# Finding the pressure that gives Fe2SeS (P-6m2) a chosen lattice parameter c

We want to find the pressure at which Fe2SeS (P-6m2) has a lattice parameter c of 5.182 Å, give or take 0.003 Å. To find it, we run PET-OMAD-S calculations in UPET 0.3.1. The available settings are limited to 0, 2, 4 and 6 GPa.

At 0 GPa, the first calculation yields 5.207 Å. Our current value is too high, and pressure usually shortens the lattice parameters. The search therefore moves to 4 GPa, which gives 5.175 Å. At 0 GPa we are on one side of the target and at 4 GPa on the other. A run at 2 GPa, between the two, gives 5.191 Å. Here the search finds no suitable setting. Neighbours 2 GPa and 4 GPa give results on either side of 5.182 Å, and both are outside the tolerance. The best we can do is 4 GPa, at 5.175 Å. Interpolating in a straight line between the two results, the target would be reached at about 3.1 GPa.